Dependence of the lattice parameter a of MgZn2In2O6 (R3m) on share of In replaced by Ga

Calculations with PBEsol in VASP are used to find the share of In replaced by Ga at which MgZn2In2O6 (R3m) has a lattice parameter a of 5.829 Å, within 0.020 Å. Runs are restricted to 0, 25, 50, 75 and 100 %.

The initial calculation is performed at 100 % and yields 5.559 Å. The first run was made at one end of the available settings, and its value was too low. Only settings on one side remain, so 50 % was run next. It gave 5.741 Å. A linear estimate from the last two runs places the target at about 26 %. The run is made at 25 %, the nearest available setting, and gives 5.831 Å. The tolerance is met, and the search is concluded after three runs.

The runs described above are collected in the following table in chronological order.

```
share replaced (%)  a (Å)
100                 5.559
50                  5.741
25                  5.831
```